Find the strain along [0001] under uniaxial stress for which the minimum direct gap of Si5SnC6 (P3m1) equals 2.26 eV, within 0.03 eV. The calculations use PBE and run in VASP. Only the following settings can be computed: 0, +0.8, +1.6 and +2.4 %.

The first run is at +2.4 %. It gives 2.00 eV. The first run used a setting at one end of the range, and its value is too low. Only settings on one side remain. The next run uses +1.6 %. It gives 2.19 eV. The value moved toward the target but did not reach it. So we continue to 0 %. It gives 2.37 eV. A straight line through the last two runs reaches the target at about +0.98 %. The nearest setting available is +0.8 %. It gives 2.36 eV. No setting meets the tolerance. The target 2.26 eV falls between the results for +0.8 % and +1.6 %, which are neighbouring settings. The closer of the two is +1.6 %. It gives 2.19 eV. A linear estimate puts the target at about +1.27 %.